We ask at which biaxial strain in the (0001) plane the maximum zone-centre phonon frequency without LO shift of CuCl (wurtzite) reaches 241.0 cm⁻¹, within 0.6 cm⁻¹, and answer with PBE calculations in VASP 6.6.1. Runs are available at -1, -0.5, 0, +0.5 and +1 % and at no other setting.

The first run, at 0 %, gives 247.1 cm⁻¹.

Since the value exceeds the target and one run gives no direction, we add a run at +1 %. It returns 241.2 cm⁻¹. That meets the target of 241.0 cm⁻¹ within the tolerance, and the search stops after two runs.